# Candidates from crystals that contain bromine for a given longitudinal speed of sound

Using UPET with PET-OMAD-S, candidates among 12 crystals that contain bromine are calculated one by one until one has a longitudinal speed of sound of 3.2 km/s, within 0.1 km/s. Earlier calculations give the volume per atom of each candidate:

<table>
<tr><th>candidate</th><th>structure</th><th>volume per atom (Å³)</th></tr>
<tr><td>Rb4Br3F</td><td>Pm-3m</td><td>36.96</td></tr>
<tr><td>Rb2IBr</td><td>P4/mmm</td><td>44.65</td></tr>
<tr><td>Sr4H4Br3Cl</td><td>I4mm</td><td>20.35</td></tr>
<tr><td>K2SeBr6</td><td>Fm-3m</td><td>30.78</td></tr>
<tr><td>Cs2InAgBr3Cl3</td><td>Cmmm</td><td>30.84</td></tr>
<tr><td>K3BrCl2</td><td>I4/mmm</td><td>32.09</td></tr>
<tr><td>Cu2HgBr4</td><td>I-42m</td><td>26.54</td></tr>
<tr><td>Rb4BrCl3</td><td>Pm-3m</td><td>36.40</td></tr>
<tr><td>Cs2BrCl</td><td>R-3m</td><td>43.57</td></tr>
<tr><td>Li3AgBr4</td><td>Pm-3m</td><td>21.19</td></tr>
<tr><td>SrCa3Br2N2</td><td>Pm</td><td>20.81</td></tr>
<tr><td>Zn6P3I2Br</td><td>P31m</td><td>24.55</td></tr>
</table>

For crystals that contain bromine, earlier results link a larger volume per atom with a lower longitudinal speed of sound in most cases. Candidates are picked with this in mind.

1. Starting with Cs2BrCl, the longitudinal speed of sound comes out at 2.4 km/s.
2. The result lies below the target. The next candidate therefore has a smaller volume per atom: Rb4Br3F, at 36.96 Å³, which gives 2.8 km/s.
3. By a straight-line estimate the target lies at a volume per atom of about 30.35 Å³. Next is K2SeBr6 (30.78 Å³), the closest left: 2.5 km/s.
4. Contrary to the guide, K2SeBr6 gives a result further from the target. The search goes on with the volume per atom as a rough pointer only. To bring the value up, Zn6P3I2Br is chosen (volume per atom 24.55 Å³, smaller). Result: 3.2 km/s.

That matches. Search done after four runs.